The goal is to find, among 8 cerium-doped crystals, a crystal whose gap between filled and empty levels is 1.477 eV to within 0.060 eV. The gap between filled and empty levels was computed with PBEsol in GPAW 26.7.0, candidate by candidate. The table below lists the distance to the site's neighbours of each candidate, as known from earlier calculations.

| candidate | crystal structure | defect | mean distance to neighbours (Å) |
|---|---|---|---|
| Si2GeN4 | P2_1/m | Ce-doped, cell of 28 atoms | 2.109 |
| Si3N4 | P6_3/m | Ce-doped, cell of 28 atoms | 2.121 |
| Si3Ge3N8 | Pm | Ce-doped, cell of 28 atoms | 2.138 |
| SiGe5N8 | Pm | Ce-doped, cell of 28 atoms | 2.143 |
| Ge3As4 | I-43d | Ce-doped, cell of 28 atoms | 2.850 |
| CaF2 | fluorite | Ce-doped, cell of 24 atoms | 2.438 |
| SiGeSnN4 | I2_12_12_1 | Ce-doped, cell of 28 atoms | 2.214 |
| La2O3 | P-3m1 | Ce-doped, cell of 30 atoms | 2.470 |

The earlier results for cerium-doped crystals point to a trend: a larger distance to the site's neighbours mostly goes along with a smaller gap between filled and empty levels. That's what guides the choice here.

Ce-doped SiGeSnN4 comes first, at 1.291 eV. That's below the target. Next is Ce-doped SiGe5N8, whose distance to the site's neighbours is smaller at 2.143 Å, and it gives 1.300 eV. The value falls short, so the search moves to a smaller distance to the site's neighbours. Ce-doped Si2GeN4, with 2.109 Å, comes out at 1.539 eV. Since the result is above the target, I picked a crystal with a larger distance to the site's neighbours, Ce-doped Si3Ge3N8 with 2.138 Å, and got 1.478 eV. This one meets the target of 1.477 eV, so the search ends here after four runs.